Using VASP with PBEsol, candidates from 11 crystals that contain titanium are calculated one by one until the density matches 11.77 g/cm³ within 0.30 g/cm³.

The mean atomic mass of each candidate is already known and is listed below:

| candidate | mean atomic mass (u) |
|---|---|
| HfTi2NbO8 (Imm2) | 41.3 |
| TiRuMo2N4 (P3m1) | 49.6 |
| Ba2TiVS6 (P-3m1) | 56.6 |
| TiTaCu (P4/nmm) | 97.5 |
| Hf3Ti (Cu3Au type) | 145.8 |
| Ba2HfTiO6 (Amm2) | 59.7 |
| TiV2CN2 (P-6m2) | 31.6 |
| Zr2Hf2TiN5 (Immm) | 65.7 |
| Zr2HfTiS8 (C222) | 55.4 |
| MgTiO3 (C2/c) | 24.0 |
| Hf2TiO6 (I4/mmm) | 55.6 |

The choice is guided by earlier results for crystals that contain titanium, where a higher density is mostly found together with a higher mean atomic mass.

As a first candidate, TiTaCu gives 10.68 g/cm³. With the value below the target, Hf3Ti is chosen for its higher mean atomic mass of 145.8 u. It yields 11.95 g/cm³. So Hf3Ti is the answer, with 11.95 g/cm³, found after two runs.